For Al2Au (antifluorite), we vary the biaxial strain in the (001) plane and calculate the mean nearest-neighbour distance with SevenNet-l3i5 in SevenNet 0.13.0 until it meets 2.6365 Å, within 0.0008 Å. The search is limited to the settings -1, 0, +1 and +2 %.

A first run at 0 % returns 2.6253 Å. The value so far is too low. Since stretching a crystal usually moves its atoms apart, the search moves to +1 %, which gives 2.6302 Å. A straight line through the two latest results meets the target near +2.3 %, so the next run uses +2 % and returns 2.6362 Å. The result matches the target of 2.6365 Å within the tolerance, and the search stops after three runs.

The table below lists all runs described above in the order in which they were made.

```
strain (%)  mean nearest-neighbour distance (Å)
0                                        2.6253
1                                        2.6302
2                                        2.6362
```